# Finding the share of Ag replaced by Pd at which InAg3Au (Cm) reaches a target volume per atom

Which share of Ag replaced by Pd gives InAg3Au (Cm) a volume per atom of 17.0 Å³, allowing 0.1 Å³? The answer comes from calculations with PBEsol, run in VASP. Runs can only be done at 0, 16.7, 50, 83.3 and 100 %. Nothing in between is available.

The first run, at 83.3 %, gives 16.5 Å³. This is too low, and a single run does not show which way to go. A second run at 16.7 % gives 17.5 Å³. Joining the last two results by a straight line gives about 50 % for the target. At 50 %, the nearest setting, the result is 17.0 Å³. That is close enough to the target of 17.0 Å³, so the search stops here after three runs.

Each run described in this section is given in the table, ordered by when it was made.

| share replaced (%) | volume per atom (Å³) |
|---|---|
| 83.3 | 16.5 |
| 16.7 | 17.5 |
| 50 | 17.0 |